## Looking through crystals that contain calcium for a given elastic constant C44

I looked for a crystal among 10 crystals that contain calcium whose elastic constant C44 is 8 GPa, allowing 2 GPa either way, using SevenNet-0 in SevenNet 0.13.0 on one candidate at a time.

From earlier calculations I already have the mean nearest-neighbour distance for every candidate, listed below.

| candidate | structure | mean nearest-neighbour distance (Å) |
|---|---|---|
| CaMg2Sn2S5 | I4/mmm | 2.637 |
| CaLaTiAlO6 | F-43m | 2.065 |
| Ca2PbH6 | P-3m1 | 2.327 |
| CaLi2MgP2O8 | P-3 | 1.718 |
| CaAg2SiO4 | I-42m | 1.925 |
| BaCaV2O6 | P4/mmm | 2.098 |
| CaInAsO | P6_3mc | 2.310 |
| Ba4CaO5 | I4/mmm | 2.563 |
| SrCa6Sn | P4/mmm | 3.594 |
| Ba3CaMg2B3O9F3 | R3 | 1.777 |

Among crystals that contain calcium, a larger mean nearest-neighbour distance has mostly gone with a lower elastic constant C44 in earlier results, so I let that guide which candidate to try. My first calculation is for CaInAsO. The result is 21 GPa. That is too high, so I take a crystal with a larger mean nearest-neighbour distance: Ba4CaO5, with 2.563 Å. It gives 28 GPa. Against the rule of thumb, Ba4CaO5 takes the value further from the target. So the mean nearest-neighbour distance is not the only factor, and the search continues. To bring the value down I go to a larger mean nearest-neighbour distance: CaMg2Sn2S5 at 2.637 Å gives 9 GPa. I stopped here, since this crystal fits the target of 8 GPa.